We seek the thickness of a film with (100) faces at which RuMo (C2) has a mean nearest-neighbour distance of 2.5710 Å, within 0.0020 Å. The calculations use r2SCAN in VASP 6.6.1. The available settings are 3.5, 7, 10.5 and 14 Å. No others can be used.

The search begins at 3.5 Å. This gives 2.3837 Å.

An extreme setting was tried first. The value there is too low. Only one direction is left open. Setting 10.5 Å is run next. It yields 2.5648 Å.

Right direction, too small a step. The next run goes further, to 14 Å. It returns 2.5699 Å.

The target of 2.5710 Å is met within the tolerance. The search stops here.